Here the strain along [0001] under uniaxial stress is varied until the mean nearest-neighbour distance of ZrHfN2 (P-6m2) comes to 2.2691 Å, allowing 0.0007 Å either way. Each run is an r2SCAN calculation in VASP 6.6.1. Runs can be set up at -3, -2, -1 and 0 %, but not at any setting other than these.

I started at -2 %, which gives 2.2600 Å. The value so far is too low. Since stretching a crystal usually moves its atoms apart, the next setting to try is -1 %, which gives 2.2648 Å. Drawing a straight line through the last two points puts the target near -0.1 %. I used 0 %, the closest available setting, and got 2.2695 Å. That falls within the tolerance around the target, which ends the search.